We searched 10 crystals that contain antimony for a density of 4.638 g/cm³ within 0.100 g/cm³, calculating one candidate at a time with PBE in VASP.

Candidates and their mean atomic mass, known beforehand:

```json
[
  {"candidate": "Sb2S", "structure": "P4/mmm", "mean atomic mass (u)": 91.86},
  {"candidate": "Sc2BeSb2", "structure": "I4/mmm", "mean atomic mass (u)": 68.49},
  {"candidate": "LiRhSb2", "structure": "R-3m", "mean atomic mass (u)": 88.34},
  {"candidate": "NiSbO4", "structure": "F-43m", "mean atomic mass (u)": 40.74},
  {"candidate": "NbSb3", "structure": "Cu3Au type", "mean atomic mass (u)": 114.55},
  {"candidate": "Al3BSb2", "structure": "I-4m2", "mean atomic mass (u)": 55.88},
  {"candidate": "Al3B2Sb", "structure": "P4/mmm", "mean atomic mass (u)": 37.39},
  {"candidate": "Be2BiSb3", "structure": "P-3m1", "mean atomic mass (u)": 98.71},
  {"candidate": "AlSbSe3", "structure": "P6_3/mmc", "mean atomic mass (u)": 77.13},
  {"candidate": "SiSbSe", "structure": "P6_3mc", "mean atomic mass (u)": 76.27}
]
```

Earlier results show that, for crystals that contain antimony, the density is mostly higher when the mean atomic mass is higher. This guides which candidate comes next.

1. The search begins with Al3BSb2, at 3.917 g/cm³.
2. Below the target, hence Sc2BeSb2 next, whose mean atomic mass of 68.49 u is higher. Result: 4.560 g/cm³.

The target, 4.638 g/cm³, is met within tolerance, so the search ends with this crystal after two runs.